Among 14 crystals of two elements, a crystal with a maximum zone-centre phonon frequency without LO shift of 611.2 cm⁻¹ (tolerance 20.0 cm⁻¹) is sought. Candidates are calculated one after the other with PET-OMAD-S using UPET. Known values of the mean atomic mass are given for all candidates in the following table.

| candidate | structure | mean atomic mass (u) |
|---|---|---|
| YPb3 | Cu3Au type | 177.63 |
| NiH | P4_2/mmc | 29.85 |
| CaTl | CsCl type | 122.23 |
| GeSn | R-3m | 95.67 |
| VMo4 | Fmmm | 86.95 |
| GaC | P6_3/mmc | 40.87 |
| Ta3Si5 | P4/mmm | 85.41 |
| MnSi | CsCl type | 41.51 |
| Cu6Pt | C2/m | 82.34 |
| VAl3 | I4/mmm | 32.97 |
| WMo | P4/nmm | 139.90 |
| Cu3Se2 | P4mm | 69.72 |
| MgTa3 | Pm-3n | 141.79 |
| LaZn5 | P6/mmm | 77.63 |

In earlier results for crystals of two elements, the mean atomic mass and the maximum zone-centre phonon frequency without LO shift mostly change in opposite directions: a higher mean atomic mass is accompanied by a lower maximum zone-centre phonon frequency without LO shift. The choice of candidates follows this trend.

The first candidate is Cu3Se2, and its maximum zone-centre phonon frequency without LO shift comes out as 231.8 cm⁻¹. Too low a value calls for a lower mean atomic mass, and NiH, with 29.85 u, is calculated next, yielding 1544.0 cm⁻¹. A straight line through the last two results puts the target at a mean atomic mass of about 58.19 u. Of the remaining candidates, MnSi comes nearest (41.51 u) and gives 364.6 cm⁻¹. A straight line through the last two results puts the target at a mean atomic mass of about 39.07 u. Of the candidates left, GaC comes nearest, at 40.87 u. It gives 607.1 cm⁻¹. The target, 611.2 cm⁻¹, is met by this crystal, which is therefore the one sought.